The aim was to find which of 12 crystals that contain gallium had a maximum zone-centre phonon frequency without LO shift of 1113.1 cm⁻¹, within 20.0 cm⁻¹. The maximum zone-centre phonon frequency without LO shift was calculated with SevenNet-l3i5 in SevenNet for one candidate at a time. The following table records the bulk modulus of the candidates, taken from calculations made earlier.

| candidate | bulk modulus (GPa) |
|---|---|
| CaAl2Ga2 (C2/m) | 55.1 |
| Al2GaB3N6 (P3m1) | 223.3 |
| AlGa2As2P (Cm) | 67.0 |
| TaGa6W (C2/m) | 139.5 |
| GaAlP2 (P-4m2) | 79.9 |
| AlGa5N6 (Cm) | 176.1 |
| CsRbGa6 (Cm) | 28.0 |
| AlGa2As3 (Imm2) | 61.5 |
| AlGa3Sb2As2 (P-4m2) | 51.5 |
| AlGaCu2O4 (P-3m1) | 164.0 |
| MgGa3Ni4 (R-3m) | 137.1 |
| Zn3GaNi3Sb (Amm2) | 122.9 |

Earlier results for crystals that contain gallium showed that those with a higher bulk modulus mostly had a higher maximum zone-centre phonon frequency without LO shift, and this guided the choice of candidates.

Starting with MgGa3Ni4, the calculation gave 269.3 cm⁻¹. The value lay below the target, so the search moved to a higher bulk modulus. For AlGa5N6, with 176.1 GPa, the calculation gave 708.5 cm⁻¹. A straight line through the last two results put the target at a bulk modulus of about 212.0 GPa. Of the candidates left, Al2GaB3N6 came nearest, at 223.3 GPa, and it gave 1126.8 cm⁻¹. The crystal was therefore the one sought, and the search concluded.